This search looks for the biaxial strain in the (111) plane that gives CdO (rock salt) a strain normal to the plane of −1.65 %, to within 0.20 %. Each run is a PBEsol calculation in the unnamed code. The possible settings are -1.5, -0.75, +0.75 and +1.5 %. Values between them were not calculated.

At −0.75 %, the first result is 0.82 %.

The last result was too high. In general, a crystal that is stretched in a plane usually gets thinner across it. This led to +0.75 % as the next setting, with a result of −0.82 %.

By a linear estimate, the target lies at about +1.51 %. The run is made at +1.5 %, the nearest possible setting. It yields −1.64 %.

This is close enough to the target. The search took three runs in all.